The minimum direct gap of NaNO2 (Imm2) should come to 5.43 eV (tolerance 0.01 eV). The biaxial strain in the (100) plane is varied, and each setting is calculated with PBE0@PBE in GPAW 26.7.0. Geometries come from an earlier relaxation with PBEsol. Runs can be done only at -3.6, -2.4, -1.2 and 0 %.

Beginning with 0 %, the value comes out at 5.39 eV. First run used the outermost setting, and the value was too low. That leaves settings on one side only. Next: -1.2 %, which gives 5.43 eV. Close enough to 5.43 eV. Stopped after two runs.